Let's find which biaxial strain in the (001) plane brings the volume per atom of CrCl2 (Pnn2) to 20.849 Å³, within 0.050 Å³. The calculations use PBEsol in Quantum ESPRESSO 7.5. Runs exist for -2.4, -1.6, -0.8 and 0 %. Those are the only settings we can pick from.

At 0 %, the first calculation comes out at 21.502 Å³. The value so far is too high. We know that stretching a crystal usually gives it more volume, so the next setting should lie on the side that corrects this. That points to -1.6 %, which gives 20.966 Å³. Right direction, not far enough. So we continue to -2.4 % and get 20.701 Å³. Between -2.4 % and -1.6 % there is no other setting to try, and the target of 20.849 Å³ lies between their results. Neither is within the tolerance. The best we have is -1.6 %, with 20.966 Å³. A straight-line interpolation suggests the target would sit near -1.95 %.